**Finding the biaxial strain in its plane that gives WS2 (single layer) a chosen maximum zone-centre phonon frequency without LO shift**

The task was to set the biaxial strain in its plane so that WS2 (single layer) had a maximum zone-centre phonon frequency without LO shift of 432.60 cm⁻¹, within 0.60 cm⁻¹. Calculations with WC in SIESTA answered it. The answer had to come from runs at -0.8, 0, +0.8 and +1.6 %. Those were the only settings allowed.

A first run at -0.8 % came out at 439.07 cm⁻¹.

The first run sat at the edge of the available settings, and its value came out too high. That left one side to search. +0.8 % came next and gave 432.20 cm⁻¹.

This was within the tolerance. The search stopped.

The runs, interpolated, put exactly 432.60 cm⁻¹ at about +0.707 %.